### Searching crystals that contain cobalt for a target density

The search covers 16 crystals that contain cobalt. The goal is a density within 0.30 g/cm³ of 8.73 g/cm³, computed with MACE-MPA-0 in MACE 0.3.16 for one candidate after another. The candidates and their known mean atomic masses:

```
candidate      structure  mean atomic mass (u)
FeCoNi4Pt6        I4/mmm                126.67
Ti4CoNi2IrSi4         Pm                 56.03
TaCo2Sn          Heusler                104.38
Lu2CoRhC2           Pmmm                 89.30
CoSi              P6/mmm                 43.51
HfCo2Si2          I4/mmm                 70.51
Cr6CoCu            P-6m2                 54.31
Hf2TiCo3SiGe2         Pm                 83.89
Fe3Co2NiSn6         Cmmm                 88.03
Ga12Co3Ir           Amm2                 75.36
CoCuAg            P2_1/m                 76.78
CoNiSnS4              Cm                 52.08
FeCo5                 Cm                 58.42
TiCoCu2             Pmmm                 58.47
ZrCoSi2           Pmn2_1                 51.58
EuAl9Co2          P6/mmm                 42.72
```

Earlier results for crystals that contain cobalt show that those with a higher mean atomic mass mostly have a higher density. This guides the choice. The first candidate is Ti4CoNi2IrSi4, with a density of 6.84 g/cm³. This is too low, so the next candidate has a higher mean atomic mass: HfCo2Si2, at 70.51 u. It gives 8.68 g/cm³. That matches the target of 8.73 g/cm³, and the search among the crystals stops here.